On the pressure required for a given Fermi velocity of Ru (hcp)

The aim is to find the pressure at which the Fermi velocity of Ru (hcp) equals 7.177 ×10⁵ m/s, within a tolerance of 0.020 ×10⁵ m/s. The calculations use PBE in VASP 6.6.1. The set of settings at which calculations were possible is limited to 0, 4, 8 and 16 GPa.

The starting point is 0 GPa, for which the calculation returns 6.763 ×10⁵ m/s. A value that is too low at an extreme setting leaves only one direction open. Accordingly, 4 GPa was examined next, and it gave 6.873 ×10⁵ m/s. A linear estimate from the last two runs places the target near 15.1 GPa. The closest setting that can be used is 16 GPa, and there the value is 7.176 ×10⁵ m/s. The target is thus reached within the tolerance, and the search ends here.